### Selecting from crystals that contain titanium a crystal with a chosen minimum direct gap

Calculations with PBEsol in Quantum ESPRESSO are used to find which of 11 crystals that contain titanium has a minimum direct gap of 3.62 eV, within 0.10 eV. They are made for one candidate at a time. The following table gives, for each candidate, the formation energy obtained in earlier calculations.

| candidate | structure | formation energy (eV/atom) |
|---|---|---|
| Sr2TiSnO6 | Pmm2 | -2.77 |
| Zr2TiSiO8 | I-4m2 | -3.24 |
| MgTiIn2N4 | P-6m2 | -0.50 |
| K2CaTiO4 | Pmm2 | -2.32 |
| SrTiSnPbO6 | P4mm | -2.35 |
| LiTi2InO6 | R3 | -2.65 |
| LiTi2BiO6 | R3 | -2.52 |
| TiSiO4 | I4_1md | -2.89 |
| BaNaTiBiO6 | F-43m | -2.11 |
| TiPtSi | half-Heusler | -0.99 |
| MgHfTiO5 | C2/m | -3.23 |

The choice is guided by what earlier results show for crystals that contain titanium: a higher formation energy usually comes with a smaller minimum direct gap.

First we calculate LiTi2InO6, which gives 3.40 eV.

Too low. Following the rule of thumb, we choose TiSiO4, whose formation energy of -2.89 eV/atom is lower, and find 1.55 eV.

With TiSiO4 the value moved the wrong way. The formation energy guides the search, but it does not decide everything, and we carry on. To bring the value up, we move to a lower formation energy and take Zr2TiSiO8, at -3.24 eV/atom. The calculation gives 3.63 eV.

Since the result is within the tolerance, the search has found its crystal.